Using PBEsol+D3 in SIESTA 5.4.2, we go through 13 crystals that contain carbon one at a time, looking for a minimum direct gap of 6.529 eV within 0.200 eV. Earlier calculations give us the mean nearest-neighbour distance of every candidate, listed below.

| candidate | mean nearest-neighbour distance (Å) |
|---|---|
| Si4GeC5 (R3m) | 1.8997 |
| SrCO3 (R-3c) | 1.5397 |
| CO2 (C2/c) | 1.3781 |
| Ge2CO6 (C222) | 1.5558 |
| CO2 (P6_222) | 1.3956 |
| CO2 (P4_12_12) | 1.3803 |
| BaCO3 (R-3c) | 1.5731 |
| Si4SnC5 (I-4m2) | 1.9277 |
| Si2PbC3 (P3m1) | 1.9329 |
| SiC (zinc blende) | 1.8913 |
| Al2CS (P3m1) | 2.0379 |
| CdCO3 (R-3c) | 1.4962 |
| SiC (P6_3mc) | 1.8900 |

Earlier results give a guide for crystals that contain carbon: when the mean nearest-neighbour distance is larger, the minimum direct gap is mostly smaller.

The first candidate is SrCO3, and its minimum direct gap comes out as 4.936 eV.

The value is too low. Going to a smaller mean nearest-neighbour distance, the next candidate is CO2 (C2/c) at 1.3781 Å, giving 6.991 eV.

A straight line through the last two results puts the target at a mean nearest-neighbour distance of about 1.4144 Å. Of those left, CO2 (P6_222) comes nearest (1.3956 Å), and it gives 6.171 eV.

Too low, so we move to a smaller mean nearest-neighbour distance and try CO2 (P4_12_12) (1.3803 Å), which gives 6.478 eV.

The result for CO2 (P4_12_12) is 6.478 eV, which meets the target of 6.529 eV, and we stop after four runs.